Finding the volume per atom that gives KF (rock salt) the wanted pressure

I wanted to find the volume per atom at which KF (rock salt) had a pressure of −0.4 GPa, to within 0.2 GPa, and ran RPBE calculations in VASP to find it. I was limited to runs at 19.074, 19.109, 20.921, 21.792 and 22.663 Å³, so no intermediate settings were tried.

At 21.792 Å³, the first result was −0.1 GPa. The result so far was too high, and a smaller volume means a higher pressure. That pointed to 22.663 Å³ as the next setting, which gave −0.9 GPa. In the end there was no suitable setting. The target of −0.4 GPa fell between the results of 21.792 Å³ and 22.663 Å³, adjacent settings whose values both lay outside the tolerance. The nearer one was 21.792 Å³, with −0.1 GPa, and a linear estimate placed the target near 22.119 Å³.